Which of 9 films with (100) faces has an electron affinity of 3.80 eV, within 0.05 eV? The electron affinity is calculated with r2SCAN in GPAW 26.7.0, one candidate at a time. Geometries come from a prior relaxation with PBE. The band gap of each candidate is known from earlier calculations:

| candidate | crystal structure | film | band gap (eV) |
|---|---|---|---|
| CsAlBr4(100) | Pnma | 12.6 Å | 5.1 |
| GaAlAs2(100) | Pmn2_1 | 8.1 Å | 1.9 |
| HfSiSe(100) | P4/nmm | 3.6 Å | 0.2 |
| Ga5AsP4(100) | Imm2 | 3.9 Å | 2.2 |
| Al5As2P3(100) | Imm2 | 5.9 Å | 0.6 |
| Al3Ga2As3P2(100) | Imm2 | 8.0 Å | 1.5 |
| AlGa2As2P(100) | Imm2 | 8.0 Å | 1.5 |
| Si2GeC(100) | Pmn2_1 | 8.6 Å | 0.5 |
| AlGa2P2N(100) | Imm2 | 7.3 Å | 0.8 |

Among films with (100) faces, those with a larger band gap have mostly had a smaller electron affinity in earlier results, and the choice of candidates follows this.

The search starts with Si2GeC(100), whose electron affinity comes out as 4.43 eV. Too high, hence a larger band gap. Al3Ga2As3P2(100), at 1.5 eV, gives 4.10 eV. The last two results, joined by a straight line, reach the target at a band gap of about 2.4 eV. Of the remaining crystals, Ga5AsP4(100) with 2.2 eV is closest. It gives 3.63 eV. By a straight line through the last two results, the target lies at a band gap of about 1.9 eV. GaAlAs2(100) (1.9 eV) is nearest and yields 3.78 eV. The value falls inside the tolerance, so the search stops with this crystal.